**Screening crystals of space group P2/m for a set formation energy**

This search runs through 11 crystals of space group P2/m, one PBEsol calculation in GPAW at a time, until a formation energy of -0.38 eV/atom, within 0.09 eV/atom, turns up. We already know the mean atomic mass for all candidates. Here are the values.

```
candidate   mean atomic mass (u)
AuBiTe4                    152.7
HfGe2SnO8                   47.5
NaLaMg4P4                   38.3
ScGaTl2Se4                 104.9
Ge5C                        62.5
TiNbMo2                     83.2
Nb5W                       108.1
SiGeSn2O8                   38.8
Zr2HfNbO8                   48.5
WMo3                       117.9
TaW6Mo                     172.5
```

Earlier results for crystals of space group P2/m show that those with a higher mean atomic mass mostly have a higher formation energy as well. This trend guides the choice of candidates. ScGaTl2Se4 goes first, with a formation energy of -0.80 eV/atom. To raise the value, we try WMo3, with a mean atomic mass of 117.9 u, which is higher. It returns 0.00 eV/atom. A linear estimate places the target at a mean atomic mass of about 111.7 u. The candidate nearest to that is Nb5W, at 108.1 u, and it gives -0.02 eV/atom. Here the trail runs out. To reach -0.38 eV/atom, the crystal should have a mean atomic mass between 104.9 u and 108.1 u, judging by the results so far and the rule that steers the search. None of the remaining candidates lies in that range. The nearest result comes from Nb5W, which reaches -0.02 eV/atom.